## A crystal with a target volume per atom from a set of crystals of space group Cc

One candidate at a time, PET-MAD-S 1.6+D3(BJ) calculations in UPET 0.3.1 give the volume per atom of 11 crystals of space group Cc, until one reaches 12.0 Å³ within 0.4 Å³.

The mean atomic mass of each candidate is already known:

```
candidate    mean atomic mass (u)
Sr2SeSO2                       53
AlAuSeS                        84
AlAgSeS                        61
SiGeN2O                        29
ScAlInN3                       38
SnCO4                          32
YGaInN3                        53
TaNbP2                         84
AlCuSeS                        50
MgAg2GeTeS3                    67
AlGa2Sb3                       89
```

For crystals of space group Cc, earlier results show mean atomic masses and volumes per atom rising together in most cases, and the choice of candidates follows this. The volume per atom of ScAlInN3, the first candidate, comes out as 13.1 Å³. The value is above the target. A candidate with a lower mean atomic mass, SnCO4 at 32 u, gives 11.8 Å³. This crystal satisfies the target within tolerance and is the one sought.